Our candidates are 11 crystals of four elements. The goal is a band gap of 6.196 eV, within 0.200 eV. Each calculation uses PBE0 in VASP and covers one crystal. Before these calculations, the structures had been relaxed with PBEsol.

For each candidate we already know the mean atomic mass. The table lists it.

| candidate | structure | mean atomic mass (u) |
|---|---|---|
| ZrTiSn2O6 | P4mm | 47.25 |
| Sc2SiGeO7 | C2/m | 27.51 |
| TaGaCd2P4 | Pmm2 | 74.92 |
| YScAl4N6 | Cm | 27.15 |
| SrCa2SbN | P4/mmm | 60.71 |
| Sr2NbInO6 | Fm-3m | 47.90 |
| ScFeBi2O6 | R3 | 61.48 |
| In3SbAsP | P3m1 | 95.35 |
| HfTiGe2O8 | Pm | 41.63 |
| CdHgTeSe | P3m1 | 129.89 |
| Ba2TiSnO6 | P4mm | 53.72 |

To choose, we use what earlier results show for crystals of four elements. Those with a higher mean atomic mass mostly have a smaller band gap.

We start with CdHgTeSe. The result is 1.133 eV. That is too low. So next we pick a crystal with a lower mean atomic mass: ScFeBi2O6, at 61.48 u. It gives 4.105 eV. We are below the target. So we look for a lower mean atomic mass. Sc2SiGeO7, at 27.51 u, gives 7.268 eV. From the last two results, a straight line points to a mean atomic mass of roughly 39.02 u. We take HfTiGe2O8, with 41.63 u, as the closest. It gives 6.000 eV. The search is over after four runs: this crystal is the one we were looking for.